This section searches 10 crystals of space group P31m for a transverse speed of sound of 4.530 km/s within 0.100 km/s, calculating one candidate after another with PET-OMAD-S+D3(BJ) in UPET 0.3.1. Values of mean nearest-neighbour distance for the candidates, from earlier calculations:

```
candidate       mean nearest-neighbour distance (Å)
In6Sb2AsP3                                    2.578
Si5SnC6                                       1.894
In6Sb2As3P                                    2.601
Si5PbC6                                       1.901
Zn3Cd2HgTe3Se3                                2.555
In6SbAs3P2                                    2.575
GeSn5C6                                       2.077
Ge5SnC6                                       1.978
In6SbAs2P3                                    2.563
ZrSi5C6                                       1.886
```

The choice is guided by earlier results for crystals of space group P31m, in which a larger mean nearest-neighbour distance was mostly accompanied by a lower transverse speed of sound.

Si5SnC6 is calculated first. Its transverse speed of sound is 6.155 km/s. Too high. Next: GeSn5C6, with a larger mean nearest-neighbour distance (2.077 Å). Result: 3.616 km/s. A straight line through the last two results puts the target at a mean nearest-neighbour distance of about 2.011 Å. Of the crystals left, Ge5SnC6 comes nearest, with 1.978 Å, and gives 4.595 km/s. This is the crystal sought. The search is complete after three runs.